The aim is to find the share of Pt replaced by Pd at which PtGe (Pnma) has a density of 13.538 g/cm³ within 0.200 g/cm³, using PBEsol calculations in SIESTA 5.4.2. Runs are available only at 0, 25, 50, 75 and 100 %.

We begin at 25 % and obtain 12.500 g/cm³. Below target. A second point at 50 % is needed to see the direction and gives 11.434 g/cm³.

A linear estimate from the last two runs puts the target near 1 %. The closest setting available is 0 %, and it yields 13.560 g/cm³. With 13.560 g/cm³ at 0 %, the target of 13.538 g/cm³ is reached after three runs.

The runs described above are summarized below in chronological order.

<table>
<tr><th>share replaced (%)</th><th>density (g/cm³)</th></tr>
<tr><td>25</td><td>12.500</td></tr>
<tr><td>50</td><td>11.434</td></tr>
<tr><td>0</td><td>13.560</td></tr>
</table>